For YSc2InN4 (I4/mmm), the question is which shear strain between [110] and [001] gives a band gap of 0.89 eV, within 0.01 eV. Calculations with r2SCAN+rVV10, run in VASP 6.6.1, are used to answer it. The runs were limited to 0, +2.25, +4.5 and +6.75 %, and any answer has to be chosen from among these settings.

We begin at +2.25 %, where the calculation gives 1.01 eV. That lies too high. To learn which way the value moves, a second run is made at +4.5 %. It gives 0.96 eV. The last two results, joined by a straight line, reach the target at about +7.6 %. Taking the nearest available setting, +6.75 %, gives 0.89 eV. This is within the tolerance, so the search ends here.